## Search over biaxial strain in the (0001) plane for a target maximum zone-centre phonon frequency without LO shift of HfSeS (P-3m1)

The task is to find the biaxial strain in the (0001) plane at which the maximum zone-centre phonon frequency without LO shift of HfSeS (P-3m1) reaches 310.03 cm⁻¹, within 1.00 cm⁻¹. This is determined by calculations with PET-MAD-S 1.6+D3(BJ) in UPET. Calculations are available only at the following settings: -1.5, 0, +1.5 and +3 %.

The search starts at 0 %, with a result of 319.37 cm⁻¹. This is above the target. Since one run does not show which direction to take, a second run is made at +1.5 %. It gives 310.66 cm⁻¹. This is within the tolerance, and the search ends.